For PtTeS (P3m1), the lattice parameter c should reach 4.823 Å, give or take 0.004 Å. The setting varied is the pressure, and each run uses vdW-DF-cx in SIESTA. Runs are available only at the following settings: 0, 0.5, 1 and 1.5 GPa.

Starting at 0 GPa, the calculation gives 4.860 Å.

The value so far is too high. Since pressure usually shortens the lattice parameters, the next setting to try is 0.5 GPa, and it gives 4.825 Å.

That falls within the tolerance, which completes the search in two runs.